The question here is which of 10 crystals with the bcc structure has an elastic constant C44 of 97.1 GPa, to within 4.0 GPa. I calculated the elastic constant C44 of the candidates one after another with rev-vdW-DF2, using CP2K. Earlier calculations provide the volume per atom for each of the candidates. These values are collected in the table below.

```
candidate	volume per atom (Å³)
In	27.6
Ag	17.6
Tl	30.5
Ta	18.0
Au	17.6
Rb	87.0
W	15.9
Li	20.8
Mo	15.7
Nb	18.0
```

For crystals with the bcc structure, previous results indicate that the elastic constant C44 is mostly lower when the volume per atom is larger. This guided my selection.

I started the search with Rb, whose elastic constant C44 came out as 2.2 GPa. Since the result is below the target, the next candidate was Tl, with a smaller volume per atom of 30.5 Å³. This gave 11.8 GPa. The result lies below the target, which calls for a smaller volume per atom. I took Mo, at 15.7 Å³, and its calculation gave 99.8 GPa. This agrees with 97.1 GPa within the tolerance, so no further candidates needed to be examined.